Progress on a search of crystals of space group P4/mmm by Young's modulus

The question is which of 10 crystals of space group P4/mmm has a Young's modulus of 211.41 GPa, within 6.00 GPa. We calculate the Young's modulus with SevenNet-0 in SevenNet, one candidate at a time.

The table below lists the formation energy of each candidate, taken from earlier calculations.

| candidate | formation energy (eV/atom) |
|---|---|
| Sr2HfTaO6 | -3.13 |
| Sr2ScTaO6 | -3.19 |
| Al2CuIr | -0.64 |
| Ba2HfTiO6 | -3.27 |
| Sr6TeCN2 | -0.37 |
| InAg2Ge | 0.10 |
| Th2SiGeTe2 | -0.97 |
| Ba2Nb3PbO9 | -2.53 |
| MgCoNi2C | -0.13 |
| Ta5RuW4 | -0.23 |

Within crystals of space group P4/mmm, earlier results link a higher formation energy to a lower Young's modulus in most cases. This relation shapes the choice of candidates. The first candidate is Ba2Nb3PbO9, and its Young's modulus comes out as 172.35 GPa. That is too low, so the next candidate should have a lower formation energy. We chose Ba2HfTiO6, whose formation energy is -3.27 eV/atom, and it gives 244.52 GPa. Drawing a straight line through the last two results, we expect the target at a formation energy of roughly -2.93 eV/atom. Sr2HfTaO6, with -3.13 eV/atom, is the nearest remaining candidate and gives 186.80 GPa. The target lies higher, so we went to a crystal with a lower formation energy: Sr2ScTaO6, at -3.19 eV/atom, which gives 208.80 GPa. That matches the target of 211.41 GPa within the tolerance, and the search ends after four runs.